Adjusting biaxial strain in the (0001) plane to reach a target volume per atom in La3AgIr8 (R3m)

Calculations at the PBEsol level in the unnamed code are used here to find at which biaxial strain in the (0001) plane the volume per atom of La3AgIr8 (R3m) equals 18.44 Å³, within 0.03 Å³. We can run the calculations at -0.75, 0, +0.75 and +1.5 %, and at no other settings.

A first run at 0 % comes out at 18.22 Å³. Our value at this stage is too low, and stretching a crystal usually gives it more volume. The next setting is therefore +0.75 %, with a result of 18.38 Å³.

Next comes +1.5 %, further along the same direction, because the last step was too small. The result is 18.55 Å³. No available setting gives a result within the tolerance. The target 18.44 Å³ falls between the results for +0.75 % and +1.5 %, two neighbours, and +0.75 % comes closest at 18.38 Å³. Interpolating in a straight line gives about +1.01 %.